We look among 12 crystals that contain strontium for one with a Young's modulus of 53 GPa, within 10 GPa. The Young's modulus is calculated for one candidate at a time, with PET-OMAD-S in UPET.

The table lists the mean nearest-neighbour distance of each candidate, taken from earlier calculations.

```
candidate          structure  mean nearest-neighbour distance (Å)
SrSi2                   R-3m                                2.695
SrCa2BiN              P4/mmm                                2.666
SrMgSi                P4/nmm                                2.943
SrLi4Se2I2            P4/mmm                                2.679
SrHfB4C4                P4/m                                1.744
Sr2Si                   Pnma                                3.168
SrTiO3      cubic perovskite                                2.106
SrCu2Si2              I4/mmm                                2.559
SrYPb6                 Fm-3m                                3.445
SrMg2AlIn               I4mm                                2.916
BaSrCu4O4              I-4m2                                1.967
SrPb3Se2S2              R-3m                                3.004
```

Among crystals that contain strontium, those with a larger mean nearest-neighbour distance mostly have a lower Young's modulus, according to earlier results. The search uses this trend.

A first calculation, for SrHfB4C4, gives 308 GPa. Since the value is too high, we try Sr2Si. Its mean nearest-neighbour distance of 3.168 Å is larger. The result is 52 GPa. This crystal is the one sought, and the search stops.